### Dependence of the minimum direct gap of MgZnO2 (P-4m2) on the biaxial strain in the (100) plane

At what biaxial strain in the (100) plane does the minimum direct gap of MgZnO2 (P-4m2) come to 3.32 eV, within 0.01 eV? To find out, calculations were run with G0W0@PBE in VASP. Before these calculations, the structures had been relaxed with PBE. Calculations are available only at the settings -1.2, 0, +1.2 and +2.4 %.

At 0 %, the first calculation yields 3.59 eV.

The value is above the target, and one result alone does not indicate the direction to go. A second run at +2.4 % gives 3.32 eV. Since this value is within the tolerance of the target value, no further runs are needed.